We ask at which pressure the Fermi velocity of I (I4/mmm) reaches 12.335 ×10⁵ m/s, within 0.040 ×10⁵ m/s, and answer this with LDA calculations in Elk. The structures used here had previously been relaxed with r2SCAN+D3(BJ). No settings other than 0, 2, 4 and 6 GPa were considered in the runs.

The search opens with a run at 6 GPa, which gives 13.051 ×10⁵ m/s. With the extreme setting already giving too high a value, the search can only proceed in one direction. The next run therefore uses 2 GPa, and the value it gives is 12.628 ×10⁵ m/s.

A straight line through the last two runs reaches the target at about -0.8 GPa. The nearest available setting is 0 GPa, which gives 12.338 ×10⁵ m/s. This meets the target of 12.335 ×10⁵ m/s within the tolerance, which concludes the search after three runs.